We have 11 crystals of space group Cm that contain selenium and want the one whose volume per atom is 26.98 Å³, within 0.30 Å³. Each candidate gets its own PBE calculation in VASP 6.6.1, one after another.

The table below gives the mean atomic mass, which we already have for each candidate.

```
candidate,mean atomic mass (u)
CdHg3Te3Se,147.0
NbBiSe4,103.0
Sb2Te2Se,115.5
Zn3CdHg2Se6,98.6
Ge2BiSbTeSe4,102.2
ZnPb2Se2S,111.6
Mg2Zn2SeS3,44.3
TaBiSe4,117.6
Al4Se2SI,53.1
VBiSe4,96.0
Ge2Sn2Te3Se,105.6
```

We lean on earlier results for crystals of space group Cm that contain selenium here, which show that those with a higher mean atomic mass mostly also have a larger volume per atom.

The first calculation is for CdHg3Te3Se, and the result is 35.15 Å³.

The result is too high, so a crystal with a lower mean atomic mass comes next: VBiSe4, with a mean atomic mass of 96.0 u. It gives 26.36 Å³.

The linear estimate from the last two results is a mean atomic mass of about 99.6 u. Of those left, Zn3CdHg2Se6 is nearest, with 98.6 u, and it comes out at 26.90 Å³.

So this is the crystal we were looking for.